### Finding a crystal with a chosen work function among films that contain silicon

Candidates are calculated one after another until one has a work function of 4.935 eV, within 0.030 eV. The pool holds 13 films that contain silicon. The method is PBEsol in Quantum ESPRESSO 7.5.

The table below lists one value per candidate. That value is the mean nearest-neighbour distance, taken from earlier calculations.

<table>
<tr><th>candidate</th><th>crystal structure</th><th>film</th><th>mean nearest-neighbour distance (Å)</th></tr>
<tr><td>NiPtSi2(100)</td><td>Pmn2_1</td><td>5.2 Å</td><td>2.29</td></tr>
<tr><td>HfSi(100)</td><td>Pnma</td><td>13.7 Å</td><td>2.55</td></tr>
<tr><td>CoNi2Si6(001)</td><td>Immm</td><td>22.6 Å</td><td>2.30</td></tr>
<tr><td>WSiGe(100)</td><td>I4mm</td><td>6.5 Å</td><td>2.57</td></tr>
<tr><td>W2MoSi6(001)</td><td>C222</td><td>6.6 Å</td><td>2.52</td></tr>
<tr><td>Hf2Si3Ge(100)</td><td>C2</td><td>8.8 Å</td><td>2.60</td></tr>
<tr><td>PdPtSi2(010)</td><td>Pmc2_1</td><td>6.0 Å</td><td>2.37</td></tr>
<tr><td>ZrPtSi2(100)</td><td>Pmn2_1</td><td>6.1 Å</td><td>2.53</td></tr>
<tr><td>Ru2SiGe(001)</td><td>P2_1</td><td>4.8 Å</td><td>2.42</td></tr>
<tr><td>PdSi(001)</td><td>P2_13</td><td>4.8 Å</td><td>2.46</td></tr>
<tr><td>PdPtSiGe(010)</td><td>P2_1/m</td><td>5.4 Å</td><td>2.39</td></tr>
<tr><td>TaNiSi(110)</td><td>half-Heusler</td><td>6.0 Å</td><td>2.37</td></tr>
<tr><td>TiSiGe(010)</td><td>C2/c</td><td>4.2 Å</td><td>2.53</td></tr>
</table>

This search draws on earlier results for films that contain silicon. In those, the work function was mostly smaller when the mean nearest-neighbour distance was larger. The next candidate is chosen accordingly.

The first candidate is PdPtSiGe(010). Its work function comes out as 4.689 eV. The target is higher. Hence PdPtSi2(010) is tried, whose mean nearest-neighbour distance is smaller at 2.37 Å. Its value is 4.944 eV. This crystal is the one that was looked for.